For Pt3Te4 (R-3m), we search for the biaxial strain in the (0001) plane that gives a mean nearest-neighbour distance of 2.642 Å within 0.001 Å, calculating each setting with PBE+D3(BJ) in the unnamed plane-wave code. Keep in mind that calculations are available only at -0.8, 0, +0.8 and +1.6 %, so the answer has to be one of these settings.

We start at 0 % and obtain 2.649 Å. So far the result is too high. Recall that stretching a crystal usually moves its atoms apart. Following that, we try -0.8 % next and obtain 2.642 Å. This is within the tolerance, so the search stops here.